A target density of 9.678 g/cm³, with a tolerance of 0.005 g/cm³, is set for GaAg3 (R-3m). The required share of Ga replaced by Sn is located by calculations with r2SCAN in the unnamed code. No settings other than 0, 33.3, 66.7 and 100 % can be used for runs.

The search is started at 0 %, where 9.647 g/cm³ is obtained. The first run was made at one end of the available settings, and its value was too low. Only settings on one side remain, so 66.7 % was run next. It gave 9.677 g/cm³. The tolerance is met, and the search is concluded after two runs.